Which of 14 crystals of the Cu3Au type has a volume per atom of 11.18 Å³, within 0.20 Å³? The volume per atom is calculated with PBEsol+D4 in GPAW, one candidate at a time. The candidates are listed below together with their known mean atomic masses.

<table>
<tr><th>candidate</th><th>mean atomic mass (u)</th></tr>
<tr><td>Ti3Nb</td><td>59.1</td></tr>
<tr><td>Fe3Ge</td><td>60.0</td></tr>
<tr><td>ScGa3</td><td>63.5</td></tr>
<tr><td>Ni3Pt</td><td>92.8</td></tr>
<tr><td>CoPd3</td><td>94.5</td></tr>
<tr><td>Ni3Si</td><td>51.0</td></tr>
<tr><td>In3Sb</td><td>116.6</td></tr>
<tr><td>Au3Pd</td><td>174.3</td></tr>
<tr><td>NiPt3</td><td>161.0</td></tr>
<tr><td>Co3W</td><td>90.2</td></tr>
<tr><td>InAg3</td><td>109.6</td></tr>
<tr><td>AgPt3</td><td>173.3</td></tr>
<tr><td>Cu3Pd</td><td>74.3</td></tr>
<tr><td>TiCo3</td><td>56.2</td></tr>
</table>

Among crystals of the Cu3Au type, a higher mean atomic mass has mostly gone with a larger volume per atom in earlier results, and the search uses this as a guide.

The first candidate is Ni3Pt, and its volume per atom comes out as 11.61 Å³.

The result is too high. Turning to a lower mean atomic mass, the next candidate is Co3W (90.2 u), which gives 11.06 Å³.

The crystal therefore meets the condition, and no further candidates need to be checked.